MACE-MPA-0 calculations in MACE are used to find the share of Ge replaced by Si that gives TiCoGe (P-62m) a volume per atom of 13.5 Å³. A result within 0.1 Å³ counts as a match. Calculations can be run at 0, 33.3, 66.7 and 100 % and at no other settings.

The first calculation is done at 0 %. It gives 13.8 Å³. The first run sat at the edge of the available settings. It came out too high. Settings on only one side are left to try. The run with 66.7 % gives 13.2 Å³.

By a straight line through the last two results, the target lies at about 33 %. 33.3 % is the nearest setting that can be used. It gives 13.5 Å³. The search ends here, after three runs. The result is within the tolerance.